We want the biaxial strain in the (11-20) plane that brings the volume per atom of CdSe (wurtzite) to 28.536 Å³, with a tolerance of 0.040 Å³. To find it, we run calculations with PBE+D3(BJ) in CP2K at several settings. For this exercise, a calculation can be done at -1.6, -0.8, 0, +0.8 and +1.6 %, but not in between or beyond these values.

Our first try is at 0 %, and it comes out at 28.897 Å³. The current value is too high, and stretching a crystal usually gives it more volume. Both together point to -0.8 % as the next setting. Running it gives 28.711 Å³. Drawing a straight line through the last two points, we expect the target near -1.55 %. We run the closest setting, -1.6 %, and get 28.535 Å³. This is within the tolerance, so the search ends here.

The table below lists every run described above, in the order in which it was made.

\begin{tabular}{lr}
\hline
strain (\%) & volume per atom (Å³) \\
\hline
0 & 28.897 \\
-0.8 & 28.711 \\
-1.6 & 28.535 \\
\hline
\end{tabular}